We search 15 crystals that contain platinum for one with an elastic constant C11 of 92.3 GPa, within 10.0 GPa. Each candidate is calculated in turn with SevenNet-0 in SevenNet 0.13.0. Earlier calculations give the formation energy for every candidate, as listed here.

| candidate | formation energy (eV/atom) |
|---|---|
| Al7Pt3 (Im-3m) | -0.81 |
| NiPtSi (I-4m2) | -0.61 |
| NiCuPt2 (P-6m2) | -0.07 |
| Co2Cu4PtRu (P4mm) | 0.08 |
| NiPtRu2 (P3m1) | 0.07 |
| In4Pt (Im-3m) | -0.22 |
| CoNi3Pt8 (Pm-3m) | 0.22 |
| NiPt2Ru (P4/mmm) | 0.05 |
| CoNiPtSi6 (P3m1) | -0.44 |
| CoPtRu2Si8 (R-3m) | -0.44 |
| AgPt2Ru (P3m1) | 0.20 |
| Al2CuPt (P3m1) | -0.30 |
| Nb6GaPt (Pm-3) | -0.29 |
| Zr6ZnPt (Pm-3) | -0.28 |
| PtGeF6 (R-3m) | -1.42 |

Earlier work on crystals that contain platinum shows that their elastic constants C11 mostly grow with their formation energies, so the formation energy of a candidate is a fair guide to its elastic constant C11.

The search begins with NiPtRu2. Its calculated elastic constant C11 is 391.0 GPa.

Since the value is too high, we move to Al7Pt3, which has a lower formation energy (-0.81 eV/atom). The result is 165.0 GPa.

This is too high, so we go to a crystal with a lower formation energy: PtGeF6, whose formation energy is -1.42 eV/atom. It gives 16.2 GPa.

The search ends here without a match. Going by the results so far and the rule that guided the search, the crystal we want should have a formation energy between -1.42 eV/atom and -0.81 eV/atom, but none of the candidates we have not yet tried falls in that range. The closest result was that of Al7Pt3, at 165.0 GPa.